## Crystals of space group Pmm2 that contain bromine: search for a given band gap

The question was which of 13 crystals of space group Pmm2 that contain bromine has a band gap of 0.855 eV, within 0.070 eV. We calculated the band gap for one candidate at a time with PBE in VASP 6.6.1. The table below lists the volume per atom of each candidate, taken from earlier calculations.

| candidate | volume per atom (Å³) |
|---|---|
| CaMgAsBr | 33.5 |
| ZrRuPBr | 23.3 |
| MgCuPBr | 24.3 |
| Cu2Ag2BrCl3 | 20.2 |
| ZrWPBr | 24.8 |
| Ag2Hg2BrCl3 | 27.4 |
| Cd4PTe2Br | 33.9 |
| Ti2BrN | 14.3 |
| CaCdAsBr | 36.5 |
| Cs2Pb2I3Br3 | 48.0 |
| SrHgPBr | 32.0 |
| Na2Ag2BrCl3 | 23.5 |
| CsGeI2Br | 40.7 |

We used a trend from earlier results for crystals of space group Pmm2 that contain bromine: those with a larger volume per atom mostly have a larger band gap.

We started with Cu2Ag2BrCl3, which gave 0.000 eV.

This was too low, so a crystal with a larger volume per atom came next: SrHgPBr, whose volume per atom is 32.0 Å³. It gave 0.866 eV.

This was the crystal we were looking for, so the search ended after two runs.